## The share of Fe replaced by Co at which Ti2GaFe3 (P6_3/mmc) reaches the wanted Debye temperature

I looked for the share of Fe replaced by Co at which Ti2GaFe3 (P6_3/mmc) has a Debye temperature of 358.8 K, within 3.0 K. The runs used SevenNet-0 in SevenNet. The calculations can only be done at 16.7, 66.7, 83.3 and 100 %, so those are the values to pick from.

At 83.3 %, the result was 350.3 K. The value was too low. With one point I didn't know the direction, so I tried 66.7 %. That gave 353.6 K.

A straight line through the last two runs reaches the target at about 41 %. The nearest available setting is 16.7 %. It gave 368.3 K. I could not reach 358.8 K. The neighbouring settings 16.7 % and 66.7 % bracket it, but both results are outside the tolerance. 66.7 % is closest, with 353.6 K. A straight line between them crosses the target near 49 %.